We look for the pressure that brings the band gap of Ba2ZrTiO6 (P4/mmm) to 1.929 eV. A deviation of 0.005 eV is allowed. The method is PBEsol, in Quantum ESPRESSO. Runs are possible only at 0, 2, 4, 6 and 8 GPa.

First run: 4 GPa. Result: 1.886 eV.

This is too low. One run does not show which way to go. So a second run is made at 2 GPa. It gives 1.863 eV.

A linear estimate from the last two runs gives about 7.7 GPa. The closest setting we can use is 8 GPa. The result is 1.932 eV.

That is close enough. The search took three runs.